## Finding the biaxial strain in the (100) plane that gives AlIn2N3 (Cmc2_1) a chosen volume per atom

The task is to find the biaxial strain in the (100) plane at which the volume per atom of AlIn2N3 (Cmc2_1) reaches 13.722 Å³, within 0.020 Å³. We answer this with PBE calculations in ABINIT 10.8.3. The available settings are -2.4, -1.6, -0.8 and 0 %. Calculations at any other setting cannot be requested.

At -2.4 %, the first calculation gives 13.602 Å³.

So far the result is too low, and stretching a crystal usually gives it more volume. The search therefore moves to -0.8 %, on the side that corrects this, and obtains 13.863 Å³.

A straight line through the last two runs reaches the target at about -1.66 %. The nearest setting available is -1.6 %, which gives 13.729 Å³.

The result is within the tolerance, which ends the search.